To find the volume per atom that brings the pressure of NbTe (CsCl type) to −0.3 GPa within 0.1 GPa, runs with PBE in VASP 6.6.1 are made at several settings. Runs could be performed at 18.895, 20.101, 20.187 and 25.357 Å³ and at no other settings.

The search begins at 18.895 Å³, which gives 9.2 GPa. Here the value was too high, and a smaller volume means a higher pressure. The next setting chosen on that basis was 20.187 Å³, giving −0.6 GPa. The target lies between the results at 18.895 Å³ and 20.187 Å³, so the next run is at 20.101 Å³, between the two. It gives −0.3 GPa. That result is within the tolerance, and no further runs were needed.